For SrZrN2 (R-3m), the question is which biaxial strain in the (0001) plane gives a band gap of 0.35 eV, to within 0.01 eV. It is answered with PBEsol calculations in Quantum ESPRESSO. The available settings are limited to 0, +1.2, +2.4 and +3.6 %.

A first run at 0 % yields 0.18 eV.

The search began at one end of the range, where the value came out too low. Moving to the only side left, +2.4 % gives 0.30 eV.

A linear estimate from the last two runs puts the target near +3.4 %. The closest setting available, +3.6 %, gives 0.35 eV.

The result is close enough to the target, and no further runs are needed.